Control of film height in Sn3Se2S4 (single layer) by biaxial strain in its plane

The task is to find the biaxial strain in its plane at which Sn3Se2S4 (single layer) has a film height of 3.267 Å, to within 0.004 Å. Calculations with PBEsol, run in VASP 6.6.1, are used for this. Runs can be carried out at 0, +0.75, +1.5 and +3 %, and at no other setting.

The search starts at +1.5 %. The result there is 3.226 Å. The value is too low. To learn which way it moves, a second run is made at +3 %, and the result is 3.183 Å. A linear estimate gives about +0.07 %. The next run uses the nearest available setting, 0 %, and yields 3.269 Å. The result lies within the tolerance of the target value, and the search stops after three runs.